I searched for the pressure that gave GdYN2 (P-6m2) a volume per atom of 15.72 Å³ within 0.08 Å³, calculating each setting with AM05+U in VASP 6.6.1. Only the settings 0, 5, 10 and 15 GPa were available for runs, so I could not check anything in between.

The first run, at 0 GPa, gave 17.27 Å³. With the result too high, I used the fact that pressure lowers the volume per atom to pick the side of the next step. 5 GPa gave 16.67 Å³.

A linear estimate from the previous two points gave about 12.9 GPa. I ran the nearest available setting, 15 GPa, which gave 15.73 Å³. Since that was close enough to 15.72 Å³, no further runs were needed.